Searching crystals of four elements for a target shear modulus

The task is to find, among 12 crystals of four elements, a crystal whose shear modulus is 23 GPa within 4 GPa. Each candidate is calculated in turn with r2SCAN, using the unnamed code. From earlier calculations, the candidates have the following mean nearest-neighbour distances:

| candidate | structure | mean nearest-neighbour distance (Å) |
|---|---|---|
| Al2InBiAs2 | P3m1 | 2.569 |
| AgPdSnSb | P3m1 | 2.750 |
| Al4GeSb2Se | I-42m | 2.527 |
| Ga2InCuO4 | P-6m2 | 1.972 |
| LuGa2InO6 | P-3m1 | 1.989 |
| Na2TaNbO6 | R3 | 2.005 |
| CsRbSnCl6 | F-43m | 2.720 |
| AlGaInN3 | Cm | 1.941 |
| Sc2PdPtSb2 | P-4m2 | 2.742 |
| Y2ScInN4 | I-4m2 | 2.321 |
| Al5CuWMo | P4/mmm | 2.661 |
| Na2TaNbO6 | P4/mmm | 2.135 |

Among crystals of four elements, a larger mean nearest-neighbour distance mostly goes with a lower shear modulus, as earlier results show. The search uses this to pick candidates.

The calculation for Ga2InCuO4, the first candidate, gives 74 GPa. Above the target: the next choice is Y2ScInN4, with a larger mean nearest-neighbour distance of 2.321 Å, giving 109 GPa. The rule of thumb fails for Y2ScInN4, whose result moved away from the target. The mean nearest-neighbour distance is therefore not the only thing that counts. To lower the result, Sc2PdPtSb2 is chosen for its larger mean nearest-neighbour distance of 2.742 Å. It gives 55 GPa. This is too high, so the next candidate has a larger mean nearest-neighbour distance: AgPdSnSb, at 2.750 Å. It gives 23 GPa. The search ends with AgPdSnSb, whose value of 23 GPa meets the target of 23 GPa.